Finding the strain along [001] under uniaxial stress that gives CuBC4N4 (P-43m) a target volume per atom

The task is to find the strain along [001] under uniaxial stress at which CuBC4N4 (P-43m) has a volume per atom of 16.00 Å³, to within 0.01 Å³. The volume per atom is calculated with HSE06 in the unnamed plane-wave code. Only the settings -4.5, -3, -1.5 and 0 % are available for the runs, so the answer has to be one of these.

Starting at −4.5 %, we obtain 15.97 Å³.

The value so far is too low. Since stretching a crystal usually gives it more volume, the next setting to try is −1.5 %, which gives 16.04 Å³.

The linear estimate from the last two runs is about −3.2 %. The closest setting we can use is −3 %, and there the result is 16.01 Å³.

This meets the target of 16.00 Å³ within the tolerance, and the search ends.